Finding the biaxial strain in the (001) plane at which In2SiGeO7 (Cm) reaches a target band gap

Target: a band gap of 2.290 eV ± 0.010 eV for In2SiGeO7 (Cm). Runs with LDA in SIESTA vary the biaxial strain in the (001) plane until the target is met. The crystal structures come from an earlier relaxation with PBEsol. Runs are possible only at -2, -1, 0, +1 and +2 %.

At 0 %, the first result is 2.380 eV. The value is too high. To learn which way it moves, we run at +1 % as well and obtain 2.296 eV. This lies within the tolerance, so the search ends after two runs.